To find the pressure at which Al2GaInSb4 (Pmm2) has a band gap of 1.098 eV (within 0.008 eV), I ran a series of HSE06@PBE calculations with GPAW. The crystal structures were relaxed beforehand with PBEsol. Only 0, 1, 2, 3 and 4 GPa are available as settings for the runs.

At 0 GPa, the first result is 1.081 eV. The first run used the setting at the very end of the range, and its result was too low, so the search continued with the settings on the only side left, beginning with 2 GPa. It gave 1.161 eV. The target is bracketed by the runs at 0 GPa and 2 GPa. Trying 1 GPa, which lies between the two, gives 1.123 eV. The search ends without a match. Between 0 GPa and 1 GPa, two adjacent settings, the result passes through 1.098 eV, but neither falls within the tolerance. The nearer of the two is 0 GPa, giving 1.081 eV, and a linear estimate places the target near 0.4 GPa.